## Which share of Si replaced by Nb gives SiC (wurtzite) the right volume per atom

Here we're looking for the share of Si replaced by Nb that gives SiC (wurtzite) a volume per atom of 11.858 Å³, within 0.090 Å³. The calculations are done with MACE-MPA-0 in MACE. Keep in mind that the choices are 0, 33.3, 50, 83.3 and 100 %. We can't do a run at any other setting.

First try: 83.3 %, which gives 12.788 Å³.

The value is above the target, but one run doesn't tell us which way to move. At 100 % we get 13.219 Å³.

A linear estimate based on the last two runs says about 47 %. The nearest setting we have is 50 %, giving 12.146 Å³.

From a straight line through the last two runs, the target should be around 37 %. We run at 33.3 %, the nearest available setting, and get 11.674 Å³.

No available setting hits the target. The results for 33.3 % and 50 %, which are next to each other, lie on either side of 11.858 Å³, but both fall outside the tolerance. The closest is 33.3 %, with 11.674 Å³. Linear interpolation between them gives about 40 %.